**Screening crystals that contain platinum for a crystal with a given volume per atom**

To find a crystal among 9 crystals that contain platinum whose volume per atom is 16.68 Å³, within 0.30 Å³, we run PBEsol calculations in VASP for one candidate at a time. The following table gives the known mean atomic mass for every candidate.

| candidate | structure | mean atomic mass (u) |
|---|---|---|
| Fe2Ni2Pt | I4mm | 84.83 |
| Zn3Pt3Sn2 | P-6m2 | 127.35 |
| VPdPt2Si2Ge2 | Pm | 93.62 |
| NiPd4PtSi3 | Pm | 84.86 |
| BaPtBi | P2_13 | 180.46 |
| Co7Pt | Fmm2 | 75.95 |
| CoNi3Pt2 | Cm | 104.20 |
| Al4CoNiPt2 | Pm | 76.96 |
| GaInPt | half-Heusler | 126.54 |

Earlier results help here. Among crystals that contain platinum, those whose mean atomic mass is higher mostly have a volume per atom that is larger, and this guides the choice.

The search opens with CoNi3Pt2, whose volume per atom is 12.18 Å³. The value lies below the target, so the next candidate should have a higher mean atomic mass. We choose Zn3Pt3Sn2 (127.35 u) and obtain 16.52 Å³. This is the crystal that was sought, so the search ends here.